Finding a crystal with a set defect formation energy among point defects in crystals that contain palladium

Among 8 point defects in crystals that contain palladium, I am looking for one with a defect formation energy of -0.64 eV, within 0.10 eV. I calculate the defect formation energy one candidate at a time with PBE+D3(BJ) in VASP. Earlier calculations already provide the maximum shift of a host atom of each candidate. I list these values here.

```
candidate	crystal structure	defect	max. shift of a host atom (Å)
PdPtTe2S2	Pm	S vacancy (next to 2 Pd and 1 Pt), cell of 23 atoms	0.23
Nb2PdS3O3	Cm	O interstitial, cell of 28 atoms	0.57
TaNbPdS6	Cm	Ta interstitial, cell of 28 atoms	0.15
AlPd4RuI2	I4/mmm	Ru vacancy, cell of 31 atoms	0.20
PdBi2	I4/mmm	Bi-on-Pd antisite, cell of 27 atoms	0.21
Ta2PdS6	C2/m	Ta vacancy, cell of 26 atoms	1.46
Pd3P2S8	P-3m1	P vacancy, cell of 25 atoms	1.55
PdAs2	I4/mmm	As interstitial, cell of 28 atoms	1.90
```

Earlier results for point defects in crystals that contain palladium show that those with a larger maximum shift of a host atom mostly have a higher defect formation energy, and I used this to guide my choice. Starting with the S vacancy in PdPtTe2S2, I get 1.58 eV for the defect formation energy. Above target, so the next candidate is the Ta interstitial in TaNbPdS6, with a smaller maximum shift of a host atom of 0.15 Å. It gives -0.68 eV. This crystal meets the target of -0.64 eV, and I stopped the search here.